Calculations with VASP at the PBE+D3(BJ) level were used to find the biaxial strain in the (0001) plane for which the strain normal to the plane of ReMoSe2S2 (P-6m2) lies within 0.1 % of 1.1 %. Only a fixed set of settings could be run, namely -1.6, -0.8, +0.8 and +1.6 %.

A first run at -0.8 % resulted in 0.6 %. The last result was too low, and because a crystal that is stretched in a plane usually gets thinner across it, the following run used -1.6 %. It returned 1.0 %. The target is met at -1.6 %, with 1.0 %.